Calculations with r2SCAN in the unnamed plane-wave code were run for LiNbO3 (R3c) to find the biaxial strain in the (0001) plane giving a mean nearest-neighbour distance of 1.8987 Å, within 0.0020 Å. Runs could be carried out only at -2, -1, 0, +1 and +2 %.

A first run was made at 0 %. It gave 1.9127 Å.

The result was too high, and it is known that stretching a crystal usually moves its atoms apart. The search therefore moved to -2 %, which gave 1.8982 Å. With this result inside the tolerance, the search was complete after two runs.